For SnO2 (I4_1/amd), the biaxial strain in the (001) plane giving a minimum direct gap of 1.86 eV, to within 0.01 eV, was sought through a series of calculations with revPBE+D3(BJ) in the unnamed code. Calculations could be carried out only at -1.2, 0, +1.2 and +2.4 %.

The first run, at 0 %, gave 1.90 eV. The result exceeded the target, but one run alone did not indicate the direction. A second run at -1.2 % gave 1.94 eV. A linear estimate from the last two runs gave about +1.2 %, and the calculation was therefore made at +1.2 %, the nearest setting, yielding 1.86 eV. The result lay within the tolerance around the target of 1.86 eV, so no further run was made.